The aim is to find which of 11 crystals of space group Cmc2_1 has a minimum direct gap of 3.25 eV, within 0.20 eV. The minimum direct gap is calculated for one candidate at a time with PBE in CP2K 2026.2. For each candidate, the mean nearest-neighbour distance is already known from earlier calculations and is shown in the table.

| candidate | mean nearest-neighbour distance (Å) |
|---|---|
| Ti2SeN2 | 2.02 |
| Hf2N2O | 1.97 |
| AlIn2N3 | 2.05 |
| ZrSiO4 | 1.69 |
| ScIn2N3 | 2.15 |
| BaCa2P2 | 2.95 |
| AlB2N3 | 1.62 |
| BaCa2Sb2 | 3.23 |
| BaCa2As2 | 3.03 |
| Ti2SN2 | 1.99 |
| La2Ti2O7 | 1.98 |

For crystals of space group Cmc2_1, earlier results indicate that the minimum direct gap is mostly smaller when the mean nearest-neighbour distance is larger. This rule guided the next choice.

The first candidate is BaCa2Sb2, with a minimum direct gap of 0.60 eV.

The value is below the target, and ScIn2N3, with a smaller mean nearest-neighbour distance of 2.15 Å, is tried next. It gives 1.65 eV.

Since the value is too low, the next candidate should have a smaller mean nearest-neighbour distance. AlB2N3 (1.62 Å) is chosen and gives 4.64 eV.

A straight line through the last two results puts the target at a mean nearest-neighbour distance of about 1.87 Å. Of the crystals left, Hf2N2O comes nearest, at 1.97 Å, and gives 3.43 eV.

This crystal is therefore the one that was looked for.